## The pressure at which GaP (zinc blende) reaches a desired density

We look for the pressure that brings the density of GaP (zinc blende) to 4.094 g/cm³, within 0.020 g/cm³, using PBE calculations in CP2K 2026.2. We can compute the crystal only at 0, 2, 4 and 8 GPa.

A first calculation at 0 GPa yields 3.984 g/cm³. The current value is too low. It is known that pressure raises the density, so the search shifts to 2 GPa and finds 4.083 g/cm³. The value falls inside the tolerance around the target, which ends the search after two runs.